## The lattice parameter a of LuVO4 (I4_1/a) as a function of share of O replaced by Se: search for the target value

For LuVO4 (I4_1/a), the share of O replaced by Se giving a lattice parameter a of 5.1236 Å within 0.0090 Å is located with r2SCAN+D3(BJ) calculations in the unnamed plane-wave code. Results can be obtained at 0, 3.12, 6.25 and 12.5 % and at no intermediate or additional settings.

A first run is made at 6.25 %, giving 5.0660 Å. The value is too low. To find which way to go, a run at 12.5 % is made, giving 5.1272 Å.

With this, 5.1236 Å is matched within the tolerance after two runs, and the search is closed. From interpolation between the runs, about 12.13 % would give exactly 5.1236 Å.